Target: a lattice parameter c of 8.03 Å for HfTiPb2O6 (P4/mmm), within 0.01 Å. Calculations with SevenNet-0 in SevenNet search over pressure. The search is limited to runs at 0, 3, 6 and 9 GPa.

At 0 GPa, the result is 8.09 Å. The value so far is too high. Since pressure usually shortens the lattice parameters, the next run uses 6 GPa, which gives 8.00 Å. On a straight line through the last two points, the target lies at about 4.0 GPa. A run at the nearest setting, 3 GPa, gives 8.04 Å. The result lies within tolerance, and the search is complete after three runs.